### A crystal of specified ionisation energy from films that contain mercury

Target: an ionisation energy of 6.36 eV within 0.04 eV, among 12 films that contain mercury. Each candidate is calculated in turn with HSE06 in VASP. Structures had been relaxed with PBEsol before these calculations.

For each candidate, the band gap from earlier calculations is as follows.

| candidate | crystal structure | film | band gap (eV) |
|---|---|---|---|
| Cd2HgTe2Se(11-20) | P3m1 | 6.7 Å | 1.9 |
| Hg3Te2Se(11-20) | P3m1 | 9.0 Å | 1.2 |
| HgTe(11-20) | wurtzite | 11.5 Å | 1.2 |
| ZnHgSe2(10-10) | P6_3mc | 10.8 Å | 1.3 |
| Ga2HgSe2(010) | – | 9 Å, Se at the surface | 1.4 |
| CdHg2Te2S(010) | – | 14 Å, S at the surface | 0.8 |
| HgS(110) | zinc blende | 6.2 Å | 1.8 |
| Zn2Hg2SeS3(11-20) | – | 8 Å, Se at the surface | 2.4 |
| CdHgS2(11-20) | P3m1 | 4.2 Å | 2.8 |
| CdHgTeSe(11-20) | – | 9 Å, Se at the surface | 1.4 |
| ZnHgSeS(11-20) | P3m1 | 8.0 Å | 2.2 |
| ZnHgS2(11-20) | – | 8 Å, S at the surface | 2.4 |

For films that contain mercury, earlier results link a larger band gap mostly to a higher ionisation energy. The search uses this to choose candidates. Starting with ZnHgSe2(10-10) gives 5.78 eV. Since the value is too low, the search moves to a larger band gap: ZnHgSeS(11-20) (2.2 eV), giving 6.19 eV. By a straight line through the last two results, the target lies at a band gap of about 2.6 eV. CdHgS2(11-20) (2.8 eV) is nearest and yields 6.45 eV. This is too high, so a crystal with a smaller band gap comes next: Zn2Hg2SeS3(11-20), with 2.4 eV. It gives 6.33 eV. With the result inside the tolerance of the target, this crystal is the one sought. The search took four runs.